## How to tune the film height of PtS2 (sheet) through the share of Pt replaced by Al

For PtS2 (sheet), we want to find the share of Pt replaced by Al at which the film height comes to 2.573 Å, within 0.003 Å. We answer this with calculations using PET-OMat-S+D3(BJ) in UPET. It helps to know from the start that runs are possible only at 0, 8.33, 14.29 and 25 % and at no setting in between.

The search starts at 25 %, where the result is 2.587 Å.

With 8.33 %, the next run gives 2.568 Å. We chose this setting because the first run, made at one end of the range, gave a value that was too high, which leaves only the settings on one side.

A straight line through the last two runs reaches the target at about 12.7 %. The nearest setting available is 14.29 %, and it gives 2.575 Å.

Because this is within the tolerance, the search is finished after three runs.